In this section I look among 12 crystals that contain nickel for one whose maximum lasting d-shell moment is 1.4 μB, to within 0.1 μB. Each candidate was calculated in turn with PBEsol+DMFT, using w2dynamics. Before these calculations, I relaxed the structures with a different method, PBEsol. The DMFT results are for the paramagnetic state at 600 K.

Earlier calculations provide the maximum instantaneous d-shell moment of every candidate, and I collect them here.

```
candidate      structure  max. instantaneous moment of a d shell (μB)
NiCN2           P6_3/mmc                                         1.76
Ni2Pd          CdI2 type                                         1.05
Co2NiPt             Amm2                                         1.71
Al3FeNi4            Cmmm                                         2.59
Ba2NiCu2Se2O2     I4/mmm                                         1.52
LaNiPO            P4/nmm                                         1.01
NiPt              P4/mmm                                         1.06
CoNiPt4           P4/mmm                                         1.79
CrNi5               Cmmm                                         2.58
SrMnNiAs2          I-4m2                                         3.05
Fe2Ni5Pd          I4/mmm                                         2.83
Mg2NiTe3          P6_322                                         1.03
```

In earlier results for crystals that contain nickel, the maximum instantaneous d-shell moment and the maximum lasting d-shell moment have mostly risen together, a larger maximum instantaneous d-shell moment going with a larger maximum lasting d-shell moment. I follow this trend in picking the next candidate. I began with SrMnNiAs2, for which the maximum lasting d-shell moment comes out as 2.6 μB. The result is above the target. Moving to a smaller maximum instantaneous d-shell moment, I took CoNiPt4, at 1.79 μB, which gives 1.3 μB. With this, I have found the crystal sought. The search took two runs.